For La2WO6 (R-3), the band gap depends on biaxial strain in the (0001) plane. The aim is a value of 3.06 eV, within 0.02 eV. The calculations are done with PBE in VASP. The settings at which a calculation may be performed are restricted to -1.5, 0, +1.5 and +3 %.

At +3 %, the first run yields 2.86 eV. The first value was too low. It came from a setting at the end of the range. Every other setting lies on the same side. We try 0 % and get 3.06 eV. At 0 % the value is 3.06 eV. That is within the tolerance. The search is done after two runs.